### Finding the pressure at which AlB2N3 (C2/m) reaches a target band gap

At which pressure does the band gap of AlB2N3 (C2/m) reach 2.77 eV, within 0.01 eV? This question is answered by calculations with rev-vdW-DF2 in VASP 6.6.1. Calculations can be carried out only at the following settings: 0, 0.5, 1, 1.5 and 2 GPa.

We begin at 0 GPa and obtain 2.88 eV.

An initial value above the target, obtained at the limit of the range, left settings on only one side to try. Next was 0.5 GPa: 2.80 eV.

The last step went in the right direction but not far enough, so the next run is made further on, at 1.5 GPa. It gives 2.66 eV.

As the target lies between the values found at 0.5 GPa and 1.5 GPa, the next calculation uses 1 GPa. It gives 2.73 eV.

No available setting meets the tolerance. The target of 2.77 eV falls between the results for the neighbouring settings 0.5 GPa and 1 GPa, and the closest result is that of 0.5 GPa, namely 2.80 eV. Linear interpolation between the two places the target at about 0.71 GPa.

All of the runs discussed so far are collected in the following table, in the order of execution.

| pressure (GPa) | band gap (eV) |
|---|---|
| 0 | 2.88 |
| 0.5 | 2.80 |
| 1.5 | 2.66 |
| 1 | 2.73 |